A search of crystals of space group Pm-3m for a prescribed elastic constant C12

For 10 crystals of space group Pm-3m, the elastic constant C12 is not yet known. The crystal that reaches 32.66 GPa, within 7.00 GPa, is located by calculating the candidates successively with SevenNet-0 in SevenNet 0.13.0. The mean nearest-neighbour distance of each candidate, known from earlier calculations, is listed in the table below.

\begin{tabular}{lr}
\hline
candidate & mean nearest-neighbour distance (Å) \\
\hline
CoNi3Pt8 & 2.486 \\
Ca3SnO & 2.622 \\
Fe3PdN & 2.091 \\
Ca3SnS & 2.867 \\
TiPd3Si8 & 2.505 \\
Mg3ZnS4 & 2.600 \\
Ca3SnSe & 2.935 \\
Sr3InO & 2.822 \\
Ca3GeS & 2.850 \\
Nb3VC4 & 2.221 \\
\hline
\end{tabular}

The choice follows a trend seen in earlier results for crystals of space group Pm-3m, in which a larger mean nearest-neighbour distance mostly goes with a lower elastic constant C12.

The first calculation concerns Ca3SnS, and the result is 21.23 GPa. This is too low, so a crystal with a smaller mean nearest-neighbour distance is taken next: Sr3InO, whose mean nearest-neighbour distance is 2.822 Å. It gives 35.63 GPa. Its value lies within the tolerance, and this crystal is accordingly the one that was sought. The search required two runs.